### Tuning the density of NaBiO3 (R-3) through the pressure

The aim of this part of the work was to locate the pressure for which the density of NaBiO3 (R-3) equals 6.57 g/cm³ within a tolerance of 0.03 g/cm³. The calculations were carried out with PBEsol in SIESTA 5.4.2. Since runs are possible only at 0, 1.5, 3, 4.5 and 6 GPa, the answer is restricted to these values.

Starting at 0 GPa, we obtain 6.25 g/cm³. It is known that pressure raises the density. As the current result was too low, this pointed to 3 GPa as the next setting, and the run there gave 6.58 g/cm³. This value lies within the tolerance, so the search was complete after two runs. Interpolation between the existing runs indicates that exactly 6.57 g/cm³ corresponds to a setting of about 2.91 GPa.